Volume per atom of NiPtSi2 (Pmc2_1) versus biaxial strain in the (100) plane: search for a target value

Runs with SevenNet-l3i5 in SevenNet 0.13.0 determine at which biaxial strain in the (100) plane the volume per atom of NiPtSi2 (Pmc2_1) comes to 13.421 Å³, within 0.020 Å³. Only the settings -3, -1.5, 0, +1.5 and +3 % are accessible to the calculations.

A first run at 0 % gives 13.673 Å³. The current value is too high, and stretching a crystal usually gives it more volume. The search therefore moves to -1.5 %, which yields 13.544 Å³. The last two runs, joined by a straight line, point to about -2.9 %. The nearest setting, -3 %, gives 13.413 Å³. This lies within the tolerance, and the search is complete.

All runs so far, in chronological order:

```
strain (%)	volume per atom (Å³)
0	13.673
-1.5	13.544
-3	13.413
```